### Sifting through crystals of space group Cm that contain nitrogen for a given band gap

There are 12 crystals of space group Cm that contain nitrogen to choose from, and the target is a band gap of 2.7 eV, within 0.1 eV. Each candidate gets its own PBEsol calculation in VASP 6.6.1. These values rest on structures that had already been relaxed with a different method, PBE.

The table below lists the mean atomic mass of each candidate, known beforehand.

\begin{tabular}{lr}
\hline
candidate & mean atomic mass (u) \\
\hline
W2MoN3 & 84.28 \\
YAlGaN3 & 37.94 \\
In3PN2 & 67.24 \\
HfSiGeN4 & 47.89 \\
AlGaIn2N4 & 47.80 \\
GaIn3N4 & 58.78 \\
Ti2Nb3CrN6 & 42.54 \\
ScAl2GaB2N6 & 22.86 \\
Sc3AlGa2N6 & 32.11 \\
GaAlN2 & 31.18 \\
Sc2Al2InN5 & 32.87 \\
Ti2Nb3VN6 & 42.45 \\
\hline
\end{tabular}

A useful pattern holds for crystals of space group Cm that contain nitrogen in earlier results: a higher mean atomic mass mostly comes with a smaller band gap.

To begin, Sc3AlGa2N6 is calculated. Its band gap is 2.4 eV. Since the value is below the target, GaAlN2 follows, its mean atomic mass of 31.18 u being lower. It returns 2.7 eV. This crystal fits, and the search ends here.